The aim was to find, among 11 crystals that contain aluminium, one whose minimum direct gap is 0.882 eV to within 0.200 eV. I used LDA in ABINIT 10.8.3 and calculated one candidate at a time. For the structures I relied on a prior relaxation with r2SCAN. I already had the mean atomic mass for each candidate, as given below.

```
candidate  structure  mean atomic mass (u)
Al2GaInN4         Pm                 36.82
AlSbO4           I-4                 35.46
Al3GaP4           Cm                 34.32
GaAl3N4         R-3m                 25.84
ScAlGa2N4         Pm                 33.43
AlPO4            I-4                 20.33
Al2BN3        P6_3mc                 17.80
YAlIn2N4        Pmm2                 50.19
Al2AsP         P-4m2                 39.96
Al2O3           R-3c                 20.39
Al3GaInP5        R3m                 42.04
```

I relied on a trend seen in earlier results for crystals that contain aluminium: where the mean atomic mass is higher, the minimum direct gap mostly falls.

My first calculation was for Al2GaInN4. The result is 1.726 eV. Since the result is too high, the next candidate has a higher mean atomic mass. I chose Al3GaInP5 (42.04 u), which gives 1.190 eV. Too high, so I looked for a higher mean atomic mass and took YAlIn2N4 (50.19 u). The result is 0.326 eV. I made three runs in total and did not find the crystal I was looking for. By the rule behind the search and the values obtained, its mean atomic mass should lie between 42.04 u and 50.19 u. None of the candidates left untried falls in that window. The nearest value came from Al3GaInP5, with 1.190 eV.